Using HSE06@PBE in GPAW 26.7.0, we calculate the electron affinity of 12 films that contain gallium one by one until we find an electron affinity of 4.202 eV within 0.040 eV. Each crystal structure was first relaxed with r2SCAN, and the calculations started from these geometries.

The band gap of every candidate is already known from previous calculations. The values are collected here:

```
candidate,crystal structure,film,band gap (eV)
Al2GaInSb2P2(010),Cm,6.2 Å,1.1
AlGa2Sb3(100),I-4m2,8.8 Å,1.2
Ga5As3P2(100),Imm2,3.9 Å,2.4
GaInP2(11-20),R3m,4.0 Å,2.6
Li3Al2GaO6(010),C2/m,12.8 Å,5.2
GaAgSe2(110),I-42d,8.4 Å,2.4
LiGaSe2(110),I-42d,10.4 Å,3.3
AlGa2InP4(010),Cm,3.9 Å,2.8
GaAlN2(100),Pca2_1,5.4 Å,3.4
GaInO3(11-20),R3c,5.3 Å,2.8
AlGaO3(010),Cc,8.4 Å,4.9
AlGa5N6(10-10),P31m,4.8 Å,2.6
```

Among films that contain gallium, a larger band gap has so far mostly gone with a smaller electron affinity. This guides the choice of the next candidate.

1. The first candidate is AlGa5N6(10-10), and its electron affinity comes out as 3.810 eV.
2. With the value too low, the next choice is Ga5As3P2(100), which has a smaller band gap of 2.4 eV and gives 3.402 eV.
3. Against the expected trend, Ga5As3P2(100) takes us further from the target. The band gap alone does not decide the outcome, and we go on. With the value too low, the next choice is Al2GaInSb2P2(010), which has a smaller band gap of 1.1 eV and gives 4.176 eV.

We have found the crystal we were looking for, after three runs.